Finding the share of Si replaced by Ga that gives Si6GeC5 (Cm) a chosen distance to the site's neighbours

This section looks for the share of Si replaced by Ga at which the distance to the site's neighbours of Si6GeC5 (Cm) comes to 1.8842 Å (to within 0.0050 Å). The calculations use r2SCAN in the unnamed plane-wave code. Calculations can be run only at the following settings: 0, 5.56, 8.33 and 16.67 %.

The search starts at 16.67 %. The result there is 1.9790 Å. With the first setting already at the limit of the range and its result too high, every remaining candidate lies on one side. Next in line is 5.56 %, with a result of 1.9669 Å.

We are closer but not yet there. A run further on, at 0 %, yields 1.8873 Å. Since this is close enough to 1.8842 Å, the search ends at this point.